At which biaxial strain in the (001) plane does the density of LuScSi2O7 (C2) reach 4.861 g/cm³, within 0.010 g/cm³? Calculations with PBEsol in VASP are used to find out. The available settings are limited to -3, -1.5, 0, +1.5 and +3 %.

The first run, at −3 %, gives 5.082 g/cm³. The value so far is too high. Since stretching a crystal usually lowers its density, the next run uses 0 %, which gives 4.933 g/cm³. By a linear estimate from the last two points, the target sits at about +1.4 %. The run at +1.5 %, the closest available, gives 4.865 g/cm³. Close enough to 4.861 g/cm³, so no further runs are needed.